**Finding the strain along [010] under uniaxial stress that gives Ta2NbCr3C6 (Pmmm) a desired maximum atomic spin moment**

Calculations with PBEsol in VASP 6.6.1 are used to determine the strain along [010] under uniaxial stress at which Ta2NbCr3C6 (Pmmm) reaches a maximum atomic spin moment of 1.947 μB, allowing a deviation of 0.005 μB. Calculations are available only at -0.75, 0, +0.75 and +1.5 %, so the answer can be given only in terms of these settings.

The search begins at 0 %, where the calculation yields 1.988 μB.

With the value too high and only one point available, it is unclear which way the setting should move, so a further run is made at +0.75 %, where the result is 2.022 μB.

Drawing a straight line through the two most recent runs places the target at roughly -0.90 %, so the next run is made at the nearest available setting, -0.75 %, and gives 1.946 μB.

This falls within the tolerance around the target of 1.947 μB, so the search closes after three runs.